This brief looks among 10 crystals that contain lanthanum for one with a density of states near the Fermi level of 0.45 states/eV per atom, with a tolerance of 0.02 states/eV per atom. Runs use AM05 in Quantum ESPRESSO 7.5, one candidate at a time. Structures had been relaxed with r2SCAN prior to these runs.

Each candidate's mean atomic mass is known in advance. The table gives it.

```
candidate	mean atomic mass (u)
LaSi2 (I4_1/amd)	65
LaY (R3m)	114
La2NiSnO6 (P4/mmm)	55
LaGa2 (I4_1/amd)	93
LaGe2 (I4_1/amd)	95
KLaTa2O6 (Fm-3m)	64
CsLaTa2O6 (Fm-3m)	73
NaLaTa2O6 (Fm-3m)	62
La2ScTiO6 (Fm-3m)	47
La2TiRuO6 (P4/mmm)	52
```

Within crystals that contain lanthanum, earlier results link a higher mean atomic mass to a higher density of states near the Fermi level in most cases. I let this steer the search.

1. The first candidate is LaY, and its density of states near the Fermi level comes out as 1.56 states/eV per atom.
2. The result is above the target. Next is La2NiSnO6, whose mean atomic mass is lower at 55 u. It gives 0.17 states/eV per atom.
3. Drawing a straight line through the last two points, I expect the target at a mean atomic mass of roughly 67 u. I pick LaSi2 (65 u) and get 0.46 states/eV per atom.

The result is close enough to 0.45 states/eV per atom. I take this crystal as the answer.